Exercise: at which share of Zr replaced by Hf does the density of ZrSi (Cmcm) reach 5.491 g/cm³, within 0.200 g/cm³? We answer this with calculations using PBE in VASP. Calculations are available only at 0, 12.5, 62.5, 87.5 and 100 %.

The first run is at 100 %. It gives 10.035 g/cm³. Step 2. The value from the first run is too high. That run used an end setting, so all remaining settings lie on one side of it. We take 62.5 % next. The result is 8.334 g/cm³. The direction was right. The step was too small. A run at 12.5 % gives 6.131 g/cm³. This is closer, but the target is not yet reached. We go further, to 0 %. There we get 5.592 g/cm³. This value is close enough to the target of 5.491 g/cm³. The search stops here.